# Ga3InTeSe3 (P3m1): mean nearest-neighbour distance controlled by biaxial strain in the (0001) plane

We look for the biaxial strain in the (0001) plane that brings the mean nearest-neighbour distance of Ga3InTeSe3 (P3m1) to 2.5517 Å, within 0.0010 Å, using PBE+D3(BJ) calculations in GPAW. Only the settings 0, +1, +2 and +3 % are available for runs.

First run: +3 %, giving 2.5693 Å. The result so far is too high. As stretching a crystal usually moves its atoms apart, the search moves to +2 %, which yields 2.5616 Å. A linear estimate from the last two runs gives about +0.7 %. The next run uses the nearest setting, +1 %, and gives 2.5546 Å. The last step went the right way but not far enough. The next run, at 0 %, gives 2.5474 Å. The search ends without a match. Between 0 % and +1 % the result passes through 2.5517 Å, but neither run falls within the tolerance. +1 % comes closest with 2.5546 Å, and a straight line between the two results suggests about +0.6 %.

Every run made so far is collected below, earliest first.

| strain (%) | mean nearest-neighbour distance (Å) |
|---|---|
| 3 | 2.5693 |
| 2 | 2.5616 |
| 1 | 2.5546 |
| 0 | 2.5474 |